## Finding the biaxial strain in the (001) plane that gives SrSi2 (I4_1/amd) the wanted volume per atom

I want to know at what biaxial strain in the (001) plane the volume per atom of SrSi2 (I4_1/amd) comes to 22.301 Å³, within 0.050 Å³, and I determine this from PBEsol calculations run in GPAW. I can run the calculation at -0.75, 0, +0.75 and +1.5 % and at no other setting.

A first calculation at 0 % yields 22.177 Å³. The value so far is too low. Since stretching a crystal usually gives it more volume, I moved to +1.5 %, which gave 22.725 Å³. The results at 0 % and +1.5 % lie on either side of the target, so the next setting is +0.75 %. It yields 22.451 Å³. The search ends without a match. Between the neighbouring settings 0 % and +0.75 % the result crosses 22.301 Å³, but neither run is within tolerance. I record 0 % as the closest, with 22.177 Å³, and estimate by straight-line interpolation that 22.301 Å³ would be reached at about +0.34 %.